**Finding a match for a specified density among crystals of space group P6_3/mcm**

We searched among 9 crystals of space group P6_3/mcm for one with a density of 9.601 g/cm³, within 0.200 g/cm³, calculating the density with MACE-MPA-0 in MACE for one candidate at a time.

For all candidates, the mean atomic mass is available in advance and is summarized below.

| candidate | mean atomic mass (u) |
|---|---|
| Mo5Si3 | 70.5 |
| Hf3Nb2Al3 | 100.3 |
| Ti5Ge3 | 57.2 |
| Zr5Bi3Sb | 133.9 |
| Zr5SiSb3 | 94.4 |
| Zr5Sb3As | 99.6 |
| Ti5Si3 | 40.4 |
| Sc5Ga3 | 54.2 |
| Zr5Bi3As | 128.7 |

Earlier results for crystals of space group P6_3/mcm link a higher mean atomic mass to a higher density in most cases, and this tendency served as a guide in choosing among them.

The initial calculation, for Hf3Nb2Al3, gives 8.868 g/cm³.

The value falls short of the target, and we therefore selected Zr5Bi3As, whose mean atomic mass of 128.7 u is higher. Its calculation gives 9.546 g/cm³.

This candidate is accordingly the crystal in question, which brought the search to an end.